The task is to find the biaxial strain in the (10-10) plane at which the in-plane stress of SiC (wurtzite) reaches -5.953 GPa, within 0.600 GPa. This is answered by calculations with r2SCAN+rVV10 in VASP. Only the settings -1, -0.5, +0.5 and +1 % are available for the runs.

The first run, at +1 %, gives 5.652 GPa. It is known that more stretching needs more tensile stress. As the value so far is too high, the next setting lies on the side this indicates, and the run at -0.5 % gives -2.978 GPa. Drawing a straight line through the last two points puts the target near -1.02 %. The next run is therefore made at -1 %, the nearest available setting, and gives -6.054 GPa. This lies within the tolerance of the target value, and no further runs are needed.